The volume per atom of ScGe3BiTe6 (R3m) is to be brought to 27.200 Å³, within 0.100 Å³, by adjusting the pressure. Each run is an LDA calculation in SIESTA. Results can be obtained at 0, 2, 4 and 6 GPa and at no other setting.

Starting at 0 GPa, one obtains 28.290 Å³.

The value so far is too high. Since pressure lowers the volume per atom, the next setting is 2 GPa, which gives 27.144 Å³.

This falls within the tolerance of the target, so the search ends.